## Target volume per atom of TiCo2Ir (P4/mmm): scan over biaxial strain in the (110) plane

The task was to find the biaxial strain in the (110) plane at which the volume per atom of TiCo2Ir (P4/mmm) reached 12.204 Å³, within 0.020 Å³. This was answered with calculations using r2SCAN in GPAW. The available settings were -1, -0.5, 0, +0.5 and +1 %, and no runs were made at other values.

We started at 0 %, which gave 12.295 Å³. So far the value had been too high. It is established that stretching a crystal usually gives it more volume, so -1 % was chosen for the next run, and it gave 12.129 Å³. A straight line through the last two runs reached the target at about -0.55 %. The nearest available setting was -0.5 %, which gave 12.211 Å³. That result was close enough to 12.204 Å³, so the search stopped after three runs.

The table below lists all runs described above, in the order in which they were made.

| strain (%) | volume per atom (Å³) |
|---|---|
| 0 | 12.295 |
| -1 | 12.129 |
| -0.5 | 12.211 |